Among 12 point defects in crystals that contain silicon, we search for one whose maximum gap near the Fermi level equals 2.208 eV to within 0.100 eV. Each candidate is calculated in turn with PBEsol in GPAW. Earlier calculations give the distance to the site's neighbours of each candidate, as listed in the following table.

| candidate | crystal structure | defect | mean distance to neighbours (Å) |
|---|---|---|---|
| Si3Ge | R3m | Sb-doped, +1.5% biaxial strain in the (0001) plane, cell of 28 atoms | 2.5795 |
| Be2SiGeAs4 | I-4 | S-doped, cell of 32 atoms | 2.2955 |
| Si5Ge2SnC4 | R3 | As-doped, cell of 24 atoms | 2.3544 |
| SnSiO4 | Cmmm | In-doped, +1% biaxial strain in the (001) plane, cell of 24 atoms | 2.1006 |
| Cs2SiF6 | Fm-3m | B-doped, cell of 36 atoms | 1.6074 |
| Si6Ge | Cm | Sb-doped, cell of 28 atoms | 2.5755 |
| Ba2SiO4 | Pnma | N-doped, cell of 28 atoms | 1.7257 |
| Si | diamond | Al-doped, cell of 32 atoms | 2.4267 |
| Si9Sn | I-4m2 | Bi-doped, cell of 50 atoms | 2.6423 |
| SiGe3 | R3m | P-doped, cell of 28 atoms | 2.4306 |
| SiGe5Sn3C9 | P31m | Sb-doped, cell of 36 atoms | 2.1086 |
| SiGeS4 | I-4 | P-doped, cell of 30 atoms | 2.2873 |

Among point defects in crystals that contain silicon, a larger distance to the site's neighbours has mostly gone together with a smaller maximum gap near the Fermi level in earlier results, and the search makes use of this. The first candidate is P-doped SiGeS4, and its maximum gap near the Fermi level comes out as 1.089 eV. This is too low, so a crystal with a smaller distance to the site's neighbours is chosen next: In-doped SnSiO4, with a distance to the site's neighbours of 2.1006 Å. It gives 2.209 eV. The search thus ends with this crystal, which matches the target of 2.208 eV within the tolerance. In total it took two runs.